To find a crystal among 9 sheets that contain yttrium whose ionisation energy is 8.334 eV, within 0.100 eV, we run PBE calculations in GPAW 26.7.0 for one candidate at a time. For each candidate the mean nearest-neighbour distance is already known from earlier calculations. These values are collected below.

\begin{tabular}{lr}
\hline
candidate & mean nearest-neighbour distance (Å) \\
\hline
Y2S3 & 2.68 \\
LuYCl6 & 2.61 \\
Y2Se3 & 2.81 \\
YBiI6 & 3.06 \\
YI3 & 3.04 \\
Y2Te3 & 3.03 \\
YCl3 & 2.65 \\
Y2Ge2S5 & 2.69 \\
Y2Te2S & 2.96 \\
\hline
\end{tabular}

Earlier results help here. Among sheets that contain yttrium, those whose mean nearest-neighbour distance is larger mostly have an ionisation energy that is lower, and this guides the choice.

The search opens with YI3, whose ionisation energy is 6.620 eV. The value lies below the target, so the next candidate should have a smaller mean nearest-neighbour distance. We choose Y2Ge2S5 (2.69 Å) and obtain 6.704 eV. The result is too low. Following the rule of thumb, we pick LuYCl6, which has a smaller mean nearest-neighbour distance of 2.61 Å, and obtain 8.334 eV. That settles the search: this crystal is the one that was looked for.